Selecting among crystals of space group R-3c by their band gaps

The aim is to find, among 9 crystals of space group R-3c, one with a band gap of 1.94 eV to within 0.10 eV. I compute the band gap for one candidate at a time using WC in Quantum ESPRESSO. Before these calculations, I relaxed the crystal structures with a different method, r2SCAN.

For guidance, the table below gives the known mean atomic mass of each candidate.

| candidate | mean atomic mass (u) |
|---|---|
| LaScO3 | 46 |
| NaBiO3 | 56 |
| In2O3 | 56 |
| LiTaO3 | 47 |
| TaAgO3 | 67 |
| ScBiO3 | 60 |
| ScGaO3 | 33 |
| YScO3 | 36 |
| LaCuO3 | 50 |

Among crystals of space group R-3c, a higher mean atomic mass has mostly gone with a smaller band gap in earlier results, and I rely on this to choose among the candidates.

I start with ScGaO3, whose band gap comes out as 3.21 eV. The value lies above the target, so I select LaScO3, with a higher mean atomic mass of 46 u. I find 4.05 eV. The value for LaScO3 runs against the expected trend, so I cannot rely on the mean atomic mass alone. With the result above the target, I move to ScBiO3, whose mean atomic mass of 60 u is higher. The calculation gives 1.94 eV. This crystal is the one sought, as its value is close enough to 1.94 eV to meet the tolerance.